### Adjusting the share of Sn replaced by In to set the lattice parameter a of Ge2Sn2C (Cm)

Using r2SCAN in the unnamed code, we seek the share of Sn replaced by In for which the lattice parameter a of Ge2Sn2C (Cm) comes to 12.982 Å, allowing a tolerance of 0.004 Å. Because the runs could be performed only at 0, 8.33, 12.5 and 25 %, the search for the wanted value is restricted to these settings.

We begin at 0 %, which yields 12.954 Å.

With the first run at a limit of the range and its value too low, the search could move in one direction only. It turned next to 8.33 %, and the result was 12.980 Å. The result falls within the tolerance, which ends the search after two runs.